Which of 9 crystals that contain yttrium has a shear modulus of 128.54 GPa, within 4.00 GPa? The shear modulus is calculated for one candidate at a time. The calculations use r2SCAN in VASP.

The table below shows the mean nearest-neighbour distance for each candidate. These values come from earlier calculations.

```
candidate          mean nearest-neighbour distance (Å)
Y2PN (P4/mmm)                                   2.6648
YBr3 (ReO3 type)                                2.7814
Y2ScAlN4 (P2/m)                                 2.2606
YBi2ClO4 (P4/mmm)                               2.3921
CsYCdN2 (P-4m2)                                 2.5152
Y2ScInN4 (P2/m)                                 2.3457
Y2ScGaN4 (P2/m)                                 2.2620
YAl2InN4 (P2/m)                                 2.1418
YSc2N3 (P-3m1)                                  2.3069
```

The choice is guided by earlier results. In crystals that contain yttrium, the mean nearest-neighbour distance and the shear modulus mostly move in opposite directions. A larger mean nearest-neighbour distance points to a lower shear modulus. Start with Y2PN. The calculation gives 83.56 GPa. Too low. The next candidate needs a smaller mean nearest-neighbour distance. That is CsYCdN2, at 2.5152 Å. Its result is 15.66 GPa. CsYCdN2 shows the limits of the guide. Its result is further from the target. The mean nearest-neighbour distance does not explain everything. The search goes on. Since the value is too low, the next candidate should have a smaller mean nearest-neighbour distance. That is YAl2InN4, at 2.1418 Å, and it yields 126.52 GPa. The search ends here. This crystal is the one sought.